The aim is to find the biaxial strain in the (110) plane at which HfN (rock salt) has an electron mean free path at 300 K of 6.38 nm, to within 0.06 nm. Calculations use PBEsol in the unnamed plane-wave code. Runs are possible only at -3.6, -2.4, -1.2 and 0 %.

We start at 0 %. The result is 6.03 nm. The first run used a setting at one end of the range. Its result was too low. Only settings on one side remain, so the next run uses -1.2 %. It gives 6.37 nm. This value is within the tolerance of the target. The search took two runs in total.